ZrH2 (I4/mmm): the pressure required for a given c-axis Drude plasma energy

For ZrH2 (I4/mmm), the pressure was sought at which the c-axis Drude plasma energy equals 3.92 eV, within 0.02 eV. The answer was obtained from PBE calculations in VASP. The answer has to be looked for among 0, 4, 8 and 16 GPa, since runs are possible at these settings only.

The search was started at 0 GPa, where 3.75 eV was obtained.

Since the first run already used an extreme setting and its value came out too low, the search could only continue in one direction. The next run was made at 4 GPa, which gave 3.87 eV.

The last step went the right way but not far enough, so 8 GPa, further on, was run next. It gave 3.91 eV.

With this result the target of 3.92 eV is reached within the tolerance, and the search was ended after three runs.

For reference, the runs are collected in the table below, in order of execution.

```json
[
  {"pressure (GPa)": 0, "c-axis Drude plasma energy (eV)": 3.75},
  {"pressure (GPa)": 4, "c-axis Drude plasma energy (eV)": 3.87},
  {"pressure (GPa)": 8, "c-axis Drude plasma energy (eV)": 3.91}
]
```